Calculations with PBE in VASP were used to find the strain along [010] under uniaxial stress at which InAlN2 (Cm) has a volume per atom of 13.35 Å³, within 0.01 Å³. Calculations are restricted to the settings 0, +1.2, +2.4 and +3.6 %, and no others can be run.

The first run, at 0 %, gave 13.16 Å³. Because the result so far was too low and stretching a crystal usually gives it more volume, +2.4 % was chosen next. It gave 13.31 Å³.

A straight line through the last two results gives about +3.0 % for the target. The nearest available setting is +3.6 %, which gave 13.37 Å³. No setting was found that meets the tolerance. The target of 13.35 Å³ lies between the results for the neighbouring settings +2.4 % and +3.6 %, but neither is close enough. The closest is +3.6 %, with 13.37 Å³. A straight line between the two results reaches the target at about +3.2 %.